# On the phonon-limited hole mobility at 300 K of crystals that contain aluminium and the search for a target value

The aim is to find, among 14 crystals that contain aluminium, a crystal whose phonon-limited hole mobility at 300 K equals 236.91 cm²/(V s) to within 30.00 cm²/(V s). Candidates are evaluated successively by r2SCAN calculations with VASP. For the mobility, the bands were fitted to HSE06 in VASP, and the electron–phonon couplings come from a GGA in Quantum ESPRESSO.

Earlier calculations provide the effective hole mass for every candidate, as summarised in the following table.

| candidate | hole mass (mₑ) |
|---|---|
| Ga3AlAs4 (P-43m) | 0.16 |
| Al2BAsP2 (P3m1) | 0.32 |
| Al2GaBiAs2 (I-4m2) | 0.12 |
| Al2CS (P-4m2) | 0.49 |
| CaAl2C2 (P-3m1) | 0.47 |
| AlGa2P3 (I-4m2) | 0.27 |
| ZnAlAsSe (R3m) | 0.28 |
| MgZrAlIr (F-43m) | 0.60 |
| Al2CO (P-4m2) | 0.70 |
| InAlN2 (Pmc2_1) | 0.59 |
| Al2GaSbP2 (Imm2) | 0.26 |
| Al3As2P (I-4m2) | 0.30 |
| AlGaBP3 (P3m1) | 0.29 |
| AlGa2Sb3 (I-4m2) | 0.11 |

Among crystals that contain aluminium, previous calculations indicate that a larger effective hole mass generally accompanies a lower phonon-limited hole mobility at 300 K, and the selection is made accordingly.

The first candidate is InAlN2, with a calculated phonon-limited hole mobility at 300 K of 44.23 cm²/(V s). The value lies below the target. The next candidate, Al2CS, has a smaller effective hole mass of 0.49 mₑ and gives 167.46 cm²/(V s). From a straight line through the last two results, an effective hole mass of about 0.43 mₑ is expected to meet the target. The remaining candidate nearest to this is CaAl2C2, at 0.47 mₑ, giving 77.82 cm²/(V s). Contrary to the rule of thumb, CaAl2C2 moved the result away from the target. Evidently the effective hole mass does not account for everything, and the search goes on. With the result too low, Al3As2P is selected for its smaller effective hole mass (0.30 mₑ). Its calculated value is 184.69 cm²/(V s). The linear estimate based on the preceding two results gives an effective hole mass of roughly 0.22 mₑ. We therefore calculate Al2GaSbP2 (0.26 mₑ), the closest remaining candidate, and obtain 671.31 cm²/(V s). A linear estimate from the two most recent results suggests an effective hole mass of approximately 0.30 mₑ. The nearest remaining candidate is AlGaBP3, with 0.29 mₑ, which yields 255.18 cm²/(V s). Its result meets the target of 236.91 cm²/(V s), so this is the crystal that was looked for.